Here the question is at what biaxial strain in the (0001) plane the static permittivity of Ba2CuO2F (R-3m) comes to 13.7 within 0.1, and it is answered by PBEsol calculations run in the unnamed plane-wave code. Runs are restricted to -1, 0, +1 and +2 %.

At -1 %, the initial value is 12.2. At the outermost setting the value already fell short of the target, which leaves settings on one side only. Of these, +1 % is run next, with a result of 13.1. A straight line through the last two runs reaches the target at about +2.3 %. The nearest available setting is +2 %, which gives 13.6. That is close enough to 13.7, and the search concludes after three runs.